We look for the biaxial strain in the (0001) plane at which the strain normal to the plane of NaLiTe2 (P6_3/mmc) reaches -0.36 %, within 0.04 %, using PBEsol in VASP. The available settings are -1.5, -0.75, +0.75 and +1.5 %, and runs are limited to these.

We start at +0.75 % and obtain -0.19 %. The value so far is too high. Since a crystal that is stretched in a plane usually gets thinner across it, the next run uses +1.5 %, which gives -0.36 %. Since this falls within the tolerance, no further run is needed.